Here 14 films that contain gallium are searched for a band gap of 1.06 eV, within 0.09 eV. PBEsol runs in Quantum ESPRESSO take them one after another.

For each candidate, earlier calculations have already given the mean nearest-neighbour distance:

| candidate | crystal structure | film | mean nearest-neighbour distance (Å) |
|---|---|---|---|
| LiGaO2(11-20) | R-3m | 7.3 Å | 1.929 |
| Ga3InN4(010) | Cm | 4.9 Å | 1.907 |
| ScAlGaN3(110) | I4mm | 6.5 Å | 2.029 |
| Ga2In3SbAs4(100) | Imm2 | 8.5 Å | 2.542 |
| Ga2O3(0001) | R-3c | 11.2 Å | 1.889 |
| ScGaInN3(11-20) | P3m1 | 7.9 Å | 2.106 |
| GaSb(110) | zinc blende | 8.6 Å | 2.637 |
| GaInSb2(11-20) | P3m1 | 6.7 Å | 2.684 |
| GaInP2(11-20) | P3m1 | 6.0 Å | 2.380 |
| AlGa3As2P2(010) | Cm | 7.9 Å | 2.363 |
| ScGaN2(11-20) | P3m1 | 6.7 Å | 1.927 |
| GaIn4AsP4(010) | Cm | 4.1 Å | 2.427 |
| Li3Al2GaO6(010) | C2/m | 8.5 Å | 1.890 |
| Al3GaIn2N6(10-10) | – | 9 Å, In at the surface | 1.931 |

In earlier results on films that contain gallium, mean nearest-neighbour distances and band gaps mostly move in opposite directions: a larger mean nearest-neighbour distance, a smaller band gap. That guides the choice.

A first run on Ga2In3SbAs4(100) returns a band gap of 0.72 eV. Below target, so GaInP2(11-20) is chosen for its smaller mean nearest-neighbour distance of 2.380 Å. It yields 1.04 eV. Done in two runs: this crystal is the one that was looked for.